**Share of Ta replaced by Pt needed for the target mean nearest-neighbour distance of TaS2 (single layer)**

We look for the share of Ta replaced by Pt at which TaS2 (single layer) has a mean nearest-neighbour distance of 2.405 Å, within 0.004 Å. All runs use PBE in the unnamed plane-wave code. Runs are possible only at 0, 25, 50, 75 and 100 %.

Run 1 at 25 % gives 2.467 Å. This is too high, and one run does not show which way to go, so a second run follows at 0 %. It gives 2.481 Å. The change went the wrong way. Going to the other side, at 50 %, gives 2.437 Å. The last two runs, joined by a straight line, point to about 86 %. The nearest setting available is 75 %, which gives 2.418 Å. A straight line through the last two runs reaches the target at about 92 %. The nearest available setting, 100 %, gives 2.402 Å. That lies within tolerance of the target of 2.405 Å. The search ends after five runs.

All runs described above, in the order made:

| share replaced (%) | mean nearest-neighbour distance (Å) |
|---|---|
| 25 | 2.467 |
| 0 | 2.481 |
| 50 | 2.437 |
| 75 | 2.418 |
| 100 | 2.402 |